I looked for a crystal among 11 crystals that contain antimony with an elastic constant C44 of 37.02 GPa, give or take 1.00 GPa. Each candidate was calculated in turn with PET-MAD-S 1.6 in UPET.

I collected the mean nearest-neighbour distance of the candidates from earlier calculations in this table:

\begin{tabular}{lr}
\hline
candidate & mean nearest-neighbour distance (Å) \\
\hline
Li2Be2SbAs (P-6m2) & 2.4988 \\
Ca2SbCl (P3m1) & 2.8880 \\
GaBSbP (P3m1) & 2.1455 \\
In4SbAs2P (R3m) & 2.6310 \\
Al5Sb3As2 (R3m) & 2.5502 \\
Ga4Sb3N (P-43m) & 2.2814 \\
LaPtSb (P-6m2) & 2.8854 \\
InAuSb2 (R3m) & 2.7069 \\
CdSiSb2 (P3m1) & 2.6280 \\
LaSb (rock salt) & 3.2740 \\
Rb2KAu3Sb2 (R-3m) & 3.0634 \\
\hline
\end{tabular}

The choice follows a trend seen earlier among crystals that contain antimony, where a larger mean nearest-neighbour distance mostly goes with a lower elastic constant C44.

The search starts at CdSiSb2, whose elastic constant C44 is 15.12 GPa. Too low. I moved to GaBSbP, whose mean nearest-neighbour distance is smaller at 2.1455 Å, and got 43.77 GPa. Drawing a straight line through the last two results points to a mean nearest-neighbour distance near 2.2592 Å. I ran Ga4Sb3N, with 2.2814 Å, and got 37.38 GPa. This is the crystal I was looking for, so the search ends here.